This page records a search for the biaxial strain in the (001) plane that brings the in-plane stress of SiGe2C (P-4m2) to 2.080 GPa (tolerance 0.400 GPa), using PBE as implemented in VASP. Results can be obtained at -2, -1, +1 and +2 %, but not at intermediate or further settings.

Starting at −1 %, the calculation returns −2.014 GPa. The result up to this point is too low. Given that more stretching needs more tensile stress, the setting +1 % is taken next, and it gives 1.857 GPa. As this lies within the tolerance around the target value, 2.080 GPa, the search stops here after two runs.